Matching a wanted effective electron mass within crystals of space group Pm

The aim is to find which of 9 crystals of space group Pm has an effective electron mass of 0.5 mₑ to within 0.1 mₑ. Candidates are taken one at a time and calculated with PBEsol in CP2K 2026.2.

From earlier calculations, the band gap of each candidate is already known. The values are listed below.

| candidate | band gap (eV) |
|---|---|
| HfSi5N8 | 2.810 |
| ScGa2BP4 | 0.534 |
| Hf2WMoO10 | 0.867 |
| ZrSi5N8 | 2.547 |
| La2LuYO6 | 3.813 |
| ZrHfSi2O8 | 4.586 |
| Hf2SiN4 | 2.132 |
| ZrHf2TiO8 | 3.055 |
| HfSn2N4 | 0.813 |

In crystals of space group Pm, as earlier results show, the effective electron mass is mostly larger when the band gap is larger. This served as our guide in the search.

1. We start with HfSi5N8, which gives 0.9 mₑ.
2. To bring the value down, we take Hf2SiN4, which has a smaller band gap (2.132 eV). This gives 0.5 mₑ.

This is within the tolerance of the target value, so this crystal is the one we wanted and no further candidates need to be checked.